Which of 14 crystals of space group C2 that contain oxygen has a minimum direct gap of 4.389 eV, within 0.200 eV? We calculate minimum direct gap for one candidate at a time, at the PBE0@PBE level with GPAW. Before the present calculations, each structure was relaxed with PBEsol. Each candidate's mean atomic mass, available beforehand, is tabulated below.

| candidate | mean atomic mass (u) |
|---|---|
| BPO4 | 17.63 |
| AgAsO2 | 53.70 |
| Ge2CO6 | 28.14 |
| Sn2CO6 | 38.38 |
| SnC3O8 | 23.56 |
| AlB2BiO6 | 35.36 |
| Si2CO6 | 18.24 |
| Si3CO8 | 18.69 |
| SiGe3O8 | 31.16 |
| SiSn3O8 | 42.68 |
| Si2GeO6 | 24.98 |
| SiCO4 | 17.35 |
| SiGeSn2O8 | 38.84 |
| MgZn2O3 | 33.84 |

The choice of candidates relies on a trend from earlier results for crystals of space group C2 that contain oxygen: a higher mean atomic mass mostly goes with a smaller minimum direct gap. The first candidate, SiGe3O8, gives a minimum direct gap of 6.460 eV. Next is SiGeSn2O8, whose mean atomic mass of 38.84 u is higher. Its result is 5.215 eV. A straight line through the last two results puts the target at a mean atomic mass of about 43.94 u. Closest among those left is SiSn3O8 (42.68 u), which gives 4.521 eV. This identifies the crystal sought, which concludes the search.